We search 8 crystals that contain indium for a crystal with a refractive index at 589 nm of 2.368, accepting deviations up to 0.010. Each candidate is calculated separately with HSE06 in VASP.

Values of the band gap from earlier calculations are available for all candidates and are listed below.

| candidate | structure | band gap (eV) |
|---|---|---|
| InAgSe2 | I-42d | 0.981 |
| Ga3InS6 | P1 | 2.948 |
| GaInS3 | Cc | 2.526 |
| LaInO3 | cubic perovskite | 3.245 |
| Mg4GaInAg2S8 | Amm2 | 3.101 |
| ScInAg2S4 | P2/m | 2.011 |
| In2S3 | Cc | 2.741 |
| Mg2InAgS4 | I-42m | 2.873 |

In earlier results for crystals that contain indium, those with a larger band gap have mostly shown a lower refractive index at 589 nm, and the selection of candidates relies on this. We begin with Mg4GaInAg2S8, and the calculation gives 2.207. The result is below the target, so we continue with GaInS3, a candidate with a smaller band gap (2.526 eV), and obtain 2.358. Since the value falls inside the tolerance, the search ends here with this crystal as the one sought.